We want the biaxial strain in the (0001) plane at which CdGeO3 (R-3c) has an in-plane stress of 4.1 GPa, give or take 0.8 GPa, and find it with MACE-MPA-0 in MACE 0.3.16. The set of possible runs is fixed: -2, -1, +1 and +2 %.

At -1 %, the first value obtained is -4.4 GPa.

The value so far is too low. Since more stretching needs more tensile stress, the next run moves to +1 %, which gives 3.9 GPa.

This meets the target of 4.1 GPa within the tolerance, so no further runs are needed.